Among 11 crystals that contain copper, one with a density of states near the Fermi level of 0.35 states/eV per atom, within 0.03 states/eV per atom, is sought. The density of states near the Fermi level is obtained with PBE in Quantum ESPRESSO 7.5, one candidate per run.

The table lists the volume per atom of each candidate, taken from earlier calculations.

```
candidate            volume per atom (Å³)
MgCuPBr (P4/mmm)                     18.9
Al3Cu3Pt2 (P-6m2)                    15.1
AlCuIr2 (P3m1)                       13.9
Sr2CuBr2O2 (I4/mmm)                  21.9
CaCuS2 (P4/mmm)                      20.1
CuBr2 (P2_1/c)                       24.4
TiCu2Ag (F-43m)                      14.6
Al2CuIrRu2 (P4/mmm)                  13.4
CuAuSnBi (P2/m)                      22.9
CuBiSe2 (R3m)                        27.6
CoCu (WC type)                       11.4
```

The candidates are crystals that contain copper. For such crystals that contain copper, earlier results link a larger volume per atom with a lower density of states near the Fermi level in most cases. The choice relies on this link.

1. CuAuSnBi is calculated first and gives 0.41 states/eV per atom.
2. The result is too high, so the next candidate has a larger volume per atom: CuBr2, at 24.4 Å³. It gives 0.64 states/eV per atom.
3. For CuBr2, the result departs from the rule of thumb and moves away from the target. Factors besides volume per atom play a role here. The search proceeds. Since the value is above the target, a crystal with a larger volume per atom is chosen next. This is CuBiSe2 (27.6 Å³), which gives 0.36 states/eV per atom.

This crystal is the one that was looked for, and the search ends here.